## On the pressure required for a given maximum zone-centre phonon frequency without LO shift of Ca2PI (R-3m)

Calculations with PBEsol, performed in Quantum ESPRESSO 7.5, are used to determine the pressure at which Ca2PI (R-3m) attains a maximum zone-centre phonon frequency without LO shift of 276.52 cm⁻¹, to within 2.00 cm⁻¹. The set of settings at which calculations were possible is limited to 0, 2, 4 and 8 GPa.

The search begins at 0 GPa, where the value obtained is 254.85 cm⁻¹. A value that is too low at an extreme setting leaves only one direction open. Accordingly, 2 GPa was examined next, and it gave 269.63 cm⁻¹. The direction was correct but the step too small. A further run at 4 GPa yields 282.12 cm⁻¹. The search ends without a suitable setting. Although 276.52 cm⁻¹ lies between the results for 2 GPa and 4 GPa, which are adjacent among the available settings, both fall outside the tolerance. Of these, 4 GPa comes closest, giving 282.12 cm⁻¹, and a straight line between the two results would reach the target near 3.1 GPa.